The task is to find which of 9 crystals of space group R3 has a volume per atom of 10.9 Å³, within 0.3 Å³. The volume per atom is calculated for one candidate at a time with PBEsol in VASP. The candidates and their known mean atomic mass are listed below.

```
candidate       mean atomic mass (u)
Mg2HfGeO6                       39.6
Cu2SiPbO6                       45.8
Ti2GaCuO6                       32.5
Ti2GaCuS6                       42.1
Ti2CdNiO6                       36.3
MgZn3Si2Sn2O12                  35.3
Na4I3BrO12                      37.2
Sc2AlInO6                       32.8
Ti2GaCuSe6                      70.3
```

For crystals of space group R3, earlier results indicate that the volume per atom is mostly larger where the mean atomic mass is higher. This trend is used to select the next candidate. For the first candidate, Ti2GaCuO6, the volume per atom comes out as 10.1 Å³. Since the value falls short of the target, the search moves to a higher mean atomic mass and takes MgZn3Si2Sn2O12 (35.3 u). Its result is 10.2 Å³. The result is too low. The next candidate therefore has a higher mean atomic mass: Na4I3BrO12, at 37.2 u, which gives 15.4 Å³. This is above the target, so a crystal with a lower mean atomic mass is taken next: Ti2CdNiO6, with a mean atomic mass of 36.3 u. It gives 10.7 Å³. This lies within the tolerance, which identifies this crystal as the one sought.